At which strain along [11-20] under uniaxial stress does the volume per atom of TiTaAlC (R3m) reach 13.94 Å³, within 0.02 Å³? Calculations with PET-MAD-S 1.6 in UPET 0.3.1 answer this. Calculations are available only at the following settings: -3, -1.5, 0, +1.5 and +3 %.

Starting at +3 %, we find 14.24 Å³.

The value so far is too high. Since stretching a crystal usually gives it more volume, the next setting lies on the side that corrects this, and it is 0 %. It gives 14.04 Å³.

Drawing a straight line through the last two results, we expect the target at about −1.5 %. The closest setting we can use is −1.5 %. It gives 13.93 Å³.

This is close enough to the target, and no further run is needed.